I sought the pressure at which the lattice parameter a of Ga3AlN4 (P3m1) reaches 3.14 Å within 0.01 Å, using PBEsol calculations in Quantum ESPRESSO 7.5. Calculations can be carried out only at the following settings: 0, 5, 10 and 20 GPa.

I began at 20 GPa and obtained 3.08 Å. It is known that pressure usually shortens the lattice parameters. As my value so far was too low, I moved to 5 GPa, where the calculation gave 3.14 Å. This lies within the tolerance around the target of 3.14 Å, so I ended the search after two runs.